This workflow searches for the biaxial strain in the (110) plane that brings the density of AlCo (CsCl type) to 6.06 g/cm³ (tolerance 0.01 g/cm³). Each run is a PBE calculation in CP2K. Runs are possible at -0.5, 0, +0.5 and +1 % and at no other setting.

Starting at 0 % gives a value of 6.15 g/cm³. At this point the result is too high. It is known that stretching a crystal usually lowers its density, so the search moves to +0.5 %, obtaining 6.11 g/cm³. Drawing a straight line through the two most recent points suggests about +1.13 %. The closest setting that can be used is +1 %, yielding 6.06 g/cm³. With this value inside the tolerance, the workflow finishes.